For GePb3S4 (P4/mmm), we seek the pressure at which the lattice parameter c comes to 11.64 Å within 0.01 Å, using r2SCAN calculations in VASP 6.6.1. Calculations are available only at 0, 1, 2 and 3 GPa, so the answer must be chosen from these settings.

The search begins at 0 GPa with a value of 11.71 Å.

The value so far is too high. Since pressure usually shortens the lattice parameters, the next run uses 1 GPa, which gives 11.64 Å. This meets the target of 11.64 Å within the tolerance, and no further runs are needed.